# Screening crystals that contain tantalum for a target static permittivity

The aim is to find, among 8 crystals that contain tantalum, a crystal whose static permittivity is 14.24 to within 1.00. Candidates are calculated one after another using r2SCAN+D3(BJ) in the unnamed code. For each candidate, the band gap has already been calculated. These values are as follows.

| candidate | band gap (eV) |
|---|---|
| Ba2LaTaO6 (C2/m) | 4.143 |
| KTaO3 (cubic perovskite) | 2.644 |
| NaTaO2 (P6_3/mmc) | 1.884 |
| TaCu3Se4 (P-43m) | 1.758 |
| TaNbIn2O8 (P2) | 3.962 |
| LiTaO3 (R-3) | 4.981 |
| TaBO4 (I4_1/amd) | 4.079 |
| LiTaO2 (P6_3/mmc) | 2.144 |

The selection is guided by a trend seen in earlier results for crystals that contain tantalum: those with a larger band gap tend to have a higher static permittivity.

The search starts with NaTaO2, and the result is 10.01. Being too low, the last result points to a larger band gap. LiTaO2, with 2.144 eV, is calculated next and gives 13.52. LiTaO2 meets the target with 13.52, after two runs.